Here the task was to find, among 11 crystals of space group P2_1/m that contain oxygen, a crystal with a density of 2.851 g/cm³ (tolerance 0.200 g/cm³). We worked through them one by one with PBE calculations in VASP.

The mean atomic mass of every candidate was already known and was listed as follows.

| candidate | mean atomic mass (u) |
|---|---|
| BaCNClO | 43.0 |
| MgGeO2 | 32.2 |
| LaLuO3 | 72.4 |
| Fe2TeO | 63.8 |
| Ni2TeO | 65.2 |
| CsAsH2O4 | 34.2 |
| ReMoO6 | 47.3 |
| NaHO | 13.3 |
| Y2TiMnO6 | 37.7 |
| CdSnO2 | 65.8 |
| TiVO4 | 27.1 |

The choice was guided by earlier results for crystals of space group P2_1/m that contain oxygen, where those with a higher mean atomic mass mostly also had a higher density.

The search began with CsAsH2O4, at 3.381 g/cm³.

It was too high, so we went for a crystal with a lower mean atomic mass. That was TiVO4, at 27.1 u, and it came out at 2.745 g/cm³.

That matched 2.851 g/cm³, which made this the crystal we had been after.